# A search among films with (010) faces that contain gallium for a prescribed surface energy

Among 13 films with (010) faces that contain gallium, one with a surface energy within 0.030 J/m² of 0.902 J/m² is sought. Calculations are performed with PBEsol in GPAW 26.7.0 for a single candidate at a time.

Values of the mean nearest-neighbour distance from earlier calculations are listed below for all candidates.

| candidate | crystal structure | film | mean nearest-neighbour distance (Å) |
|---|---|---|---|
| Al3Ga2InAs6(010) | Cm | 6.1 Å | 2.468 |
| GaIn2Sb3(010) | Imm2 | 13.5 Å | 2.713 |
| Ga5InAs6(010) | Cm | 12.2 Å | 2.465 |
| AlGa2As3(010) | Cm | 6.0 Å | 2.455 |
| Ga4As3P(010) | Cm | 4.0 Å | 2.371 |
| AlGaSe3(010) | Cm | 5.7 Å | 2.379 |
| Ga2Se3(010) | Cc | 11.7 Å | 2.379 |
| GaCuTeSe(010) | Cc | 4.1 Å | 2.399 |
| Ga3InAs4(010) | Cm | 10.2 Å | 2.469 |
| SrAl2Ga2(010) | Imm2 | 4.5 Å | 2.766 |
| Ga(010) | Cmce | 19.1 Å | 2.565 |
| GaAgAsBr(010) | Cc | 4.2 Å | 2.440 |
| AlGaInAs3(010) | Imm2 | 4.1 Å | 2.445 |

In earlier results for films with (010) faces that contain gallium, the crystals with a larger mean nearest-neighbour distance mostly also have a higher surface energy. The search makes use of this.

The first calculation, for AlGa2As3(010), gives 0.805 J/m².

This is too low, so a crystal with a larger mean nearest-neighbour distance is taken next. The choice is Ga3InAs4(010), with a mean nearest-neighbour distance of 2.469 Å, and it gives 0.540 J/m².

With Ga3InAs4(010), the result moves in the opposite direction to that suggested by the rule of thumb. The mean nearest-neighbour distance is clearly not all that counts, and the search continues with the remaining candidates. Since the result is too low, the search moves to a larger mean nearest-neighbour distance. The candidate GaIn2Sb3(010), whose mean nearest-neighbour distance is 2.713 Å, gives 0.476 J/m².

The value obtained for GaIn2Sb3(010) runs counter to the rule of thumb and lies further from the target. Other influences besides the mean nearest-neighbour distance are thus at work, and the search goes on. Since the result is too low, the search moves to a larger mean nearest-neighbour distance. The candidate SrAl2Ga2(010), whose mean nearest-neighbour distance is 2.766 Å, gives 0.896 J/m².

This crystal therefore meets the target of 0.902 J/m², and the search concludes after four runs.